This memo sets out a search among 10 crystals that contain carbon for a Young's modulus of 52.02 GPa within 10.00 GPa, calculating one candidate at a time with PET-OMAD-S in UPET.

Values of formation energy from earlier calculations are available for all candidates and are given here.

| candidate | formation energy (eV/atom) |
|---|---|
| Pb3C (Pm) | 0.6777 |
| TaNbVC2 (R3m) | -0.5711 |
| Ge4Sn2Pb3C (Imm2) | 0.4734 |
| TaGaC2 (P3m1) | 0.3673 |
| Sc3C2I (P-3m1) | -0.7883 |
| NbW2C3 (Immm) | -0.0822 |
| HfV2CN2 (P3m1) | -1.1379 |
| HfTa2SiC4 (P3m1) | -0.0343 |
| Si9C (R3m) | 0.1714 |
| Si6GeSn4C (C2) | 0.2504 |

For crystals that contain carbon, previous results indicate that the Young's modulus is mostly lower where the formation energy is higher. The choice of the next candidate follows this trend.

Starting with Si6GeSn4C, the Young's modulus comes out at 90.88 GPa. The value exceeds the target. We therefore moved to TaGaC2, whose formation energy is higher at 0.3673 eV/atom, and obtained 137.33 GPa. TaGaC2 departs from the rule of thumb, its result lying further from the target, so the formation energy alone is an imperfect guide. Since the value is too high, the search moves to a higher formation energy and takes Pb3C (0.6777 eV/atom), which yields 14.15 GPa. The last two results, joined by a straight line, point to a formation energy of about 0.5823 eV/atom. Ge4Sn2Pb3C, with 0.4734 eV/atom, is the closest remaining candidate and gives 56.03 GPa. This is the crystal sought, and the search ends after four runs.